**The effective hole mass of crystals of space group C2/m: finding a match to a target**

The target is an effective hole mass of 0.387 mₑ, within 0.080 mₑ, among 12 crystals of space group C2/m. Each candidate is calculated separately with r2SCAN in VASP 6.6.1. Earlier calculations supply the following values of band gap:

```
candidate   band gap (eV)
La2AlCu3O6            2.3
TiO2                  3.2
Cd2Pb3Se5             0.8
Sc2C3N6               2.1
HfSiGe2O8             3.1
Y2Sc2AlN5             0.7
Sc2Al2GaN5            1.6
Sc2AlGa2N5            1.7
Sn2SO5                2.8
KTlO                  1.5
Hf2SiGeO8             2.3
YAlIn2N4              1.5
```

In earlier results for crystals of space group C2/m, band gap and effective hole mass mostly rise together, a larger band gap coming with a larger effective hole mass. The next candidate is chosen accordingly.

First comes Sc2Al2GaN5, which gives 0.494 mₑ. The value is too high, so KTlO is tried next for its smaller band gap of 1.5 eV. It gives 1.566 mₑ. The result for KTlO moved away from the target, against the rule of thumb, so the band gap is not all that counts. The search goes on. Because the last result exceeds the target, Y2Sc2AlN5 is taken next for its smaller band gap of 0.7 eV. Its result is 0.426 mₑ. Being close enough to 0.387 mₑ, this crystal ends the search.